### Finding the biaxial strain in the (10-10) plane that gives SnPbBi2O6 (R3) a chosen volume per atom

We want the biaxial strain in the (10-10) plane at which SnPbBi2O6 (R3) has a volume per atom of 15.19 Å³, within 0.02 Å³. To find it, runs are made with LDA in VASP. The choice of settings is limited to -1, 0, +1 and +2 %, and no further values can be calculated.

We begin at 0 %, which gives 15.08 Å³.

So far the result is too low. Given that stretching a crystal usually gives it more volume, the setting on the side indicated is +1 %, and it yields 15.19 Å³.

This is within the tolerance of the target, and the search is complete.